Adjustment of the lattice parameter a of CdSe (wurtzite) by variation of the pressure

It is to be determined at which pressure a lattice parameter a of 4.1984 Å ± 0.0040 Å is obtained for CdSe (wurtzite). LDA calculations are run in GPAW 26.7.0 for this. No settings other than 0, 1, 2 and 4 GPa are accessible for the runs.

A first run at 0 GPa gives 4.2426 Å.

Because pressure usually shortens the lattice parameters, a value that is too high indicates on which side the next setting should lie. The setting 1 GPa was taken and yielded 4.2192 Å.

A straight line through the last two runs reaches the target at about 1.9 GPa. The nearest available setting, 2 GPa, gives 4.1969 Å.

Since the tolerance is satisfied, the search stops at this point, after three runs.